Which of 13 crystals of space group P3m1 that contain sulfur has a Young's modulus of 75.33 GPa, within 2.00 GPa? To find out, we calculate the Young's modulus with optB88-vdW in CP2K for one candidate after another. The table below lists the mean nearest-neighbour distance of each candidate, taken from earlier calculations.

| candidate | mean nearest-neighbour distance (Å) |
|---|---|
| BaZrS3 | 2.697 |
| Mo2SeS3 | 2.447 |
| SiSeS | 2.405 |
| Zn3HgSeS3 | 2.410 |
| BaTiS3 | 2.604 |
| NbWSe2S2 | 2.502 |
| WSnSe2S2 | 2.575 |
| SnSeS | 2.698 |
| Sn3Se5S | 2.756 |
| TiSeS | 2.476 |
| Ti3Se5S | 2.538 |
| Pt4Se5S3 | 2.498 |
| WMoSe2S2 | 2.472 |

The choice is guided by what earlier results show for crystals of space group P3m1 that contain sulfur: where the mean nearest-neighbour distance is larger, the Young's modulus is mostly lower.

The search begins with Mo2SeS3, and the result is 89.29 GPa. Since the result exceeds the target, the next choice is Ti3Se5S, whose mean nearest-neighbour distance of 2.538 Å is larger. It yields 57.55 GPa. Too low. Moving to a smaller mean nearest-neighbour distance, the search takes WMoSe2S2, at 2.472 Å, which returns 87.25 GPa. A straight line through the two latest results meets the target at a mean nearest-neighbour distance of about 2.498 Å, so the next candidate is Pt4Se5S3, at 2.498 Å. It yields 74.99 GPa. This crystal is the one the search was for. It took four runs to find it.